We want to find the biaxial strain in the (11-20) plane at which Ag (hcp) has a volume per atom of 18.29 Å³, to within 0.02 Å³. The calculations use SevenNet-0 in SevenNet. Only the settings -1.5, -0.75, 0, +0.75 and +1.5 % can actually be computed here.

The first run, at 0 %, gives 18.09 Å³.

The current value is too low. From physics, stretching a crystal usually gives it more volume, so the search moves on to +1.5 %. The result is 18.29 Å³.

That is within the tolerance, so the search ends here after two runs.